**Crystals that contain oxygen and their minimum direct gaps: finding a match**

So here's the problem: of 9 crystals that contain oxygen, which one has a minimum direct gap of 0.7 eV, to within 0.1 eV? We'll compute the minimum direct gap one candidate at a time, with GAM in VASP 6.6.1. For each candidate the mean atomic mass is already available, as listed below.

| candidate | mean atomic mass (u) |
|---|---|
| Bi2TeO6 (Cmce) | 71.3 |
| BaCaSnO4 (Cmc2_1) | 51.4 |
| SnO2 (I-42d) | 50.2 |
| YCuO2 (R-3m) | 46.1 |
| ZnSnO3 (I4/mcm) | 46.4 |
| BaMg2O3 (Immm) | 39.0 |
| HfSiO4 (I4_1/amd) | 45.1 |
| SrMg2O3 (Immm) | 30.7 |
| WO3 (P4/nmm) | 58.0 |

For crystals that contain oxygen, the mean atomic mass and the minimum direct gap have mostly moved in opposite directions in earlier results: a higher mean atomic mass, a smaller minimum direct gap. That tells us where to look next. The first candidate is SrMg2O3, which gives 3.3 eV. The result is above the target, so we pick a crystal with a higher mean atomic mass, namely SnO2 at 50.2 u, and get 2.3 eV. Since that's too high, we look for a higher mean atomic mass. For WO3 the mean atomic mass is 58.0 u, and the result is 0.6 eV. This result falls within the tolerance, which makes this crystal the one being looked for.